Locating a required shear modulus among crystals that contain lanthanum

Find, among 10 crystals that contain lanthanum, one with a shear modulus of 32.2 GPa within 1.0 GPa. Each candidate is calculated in turn with SevenNet-0 in SevenNet 0.13.0. From earlier calculations, the candidates have the following values of volume per atom.

```
candidate  structure  volume per atom (Å³)
La6ZnInC2     P4/mmm                  28.4
LaNbSe4         C2/c                  27.4
LaYSc2O6      Pmn2_1                  13.1
La2ScTiO6     P4/mmm                  12.9
La2LuScO6         Pm                  14.7
LaYGa2O6       P-3m1                  13.6
LaNbInC       P6_3mc                  19.7
LaLuCO           R3m                  16.6
La4SeSO4        P2/m                  20.4
LaYTe2O2        Aea2                  22.5
```

Earlier results for crystals that contain lanthanum show that a larger volume per atom mostly goes with a lower shear modulus. This guides the choice.

1. Calculating La2LuScO6 first yields a shear modulus of 41.3 GPa.
2. The result is above the target, so we move to a larger volume per atom and take LaNbInC, at 19.7 Å³. Result: 31.6 GPa.

The search ends here: this crystal is the one sought, after two runs.